Among 11 crystals of three elements, a crystal with a volume per atom of 17.853 Å³ within 0.800 Å³ is sought. The candidates are calculated one after another with PBEsol in VASP.

The following table gives the mean atomic mass of every candidate, which is known in advance.

| candidate | structure | mean atomic mass (u) |
|---|---|---|
| Gd2TeSe | R-3m | 130 |
| In3AsN2 | P3m1 | 75 |
| Mn4CuO8 | R-3m | 32 |
| K3NbSe4 | R3c | 66 |
| SrCaSi | Pnma | 52 |
| Ga4PN3 | Pm | 44 |
| HfSi3O8 | C2 | 33 |
| Si2N2O | Cmc2_1 | 20 |
| In2Ag3Au | P-6m2 | 125 |
| SiGe3O8 | P3m1 | 31 |
| TlPbI3 | cubic perovskite | 158 |

For crystals of three elements, it is known from earlier results that the volume per atom is mostly larger where the mean atomic mass is higher. This relation served as a guide in the search.

1. The first crystal examined is K3NbSe4, and its volume per atom is 31.424 Å³.
2. This result is too high, so a crystal with a lower mean atomic mass is taken next: Si2N2O, with a mean atomic mass of 20 u. It gives 12.000 Å³.
3. A linear estimate from the two most recent results suggests a mean atomic mass of roughly 34 u. The closest candidate left is HfSi3O8, at 33 u, which yields 17.954 Å³.

This crystal is therefore the one that was sought, and the search was concluded after three runs.